Choice of the biaxial strain in the (100) plane for a given density of ZrTi2N2O (I4mm)

At which biaxial strain in the (100) plane does the density of ZrTi2N2O (I4mm) reach 5.82 g/cm³, within 0.01 g/cm³? We answer this with RPBE calculations in SIESTA. The choice of setting is limited to 0, +0.5, +1 and +1.5 %.

We start at 0 %. The result is 5.85 g/cm³. The last result is too high, and stretching a crystal usually lowers its density. The next setting is +0.5 %. It yields 5.81 g/cm³. This value is within the tolerance of the target. The search took two runs in total.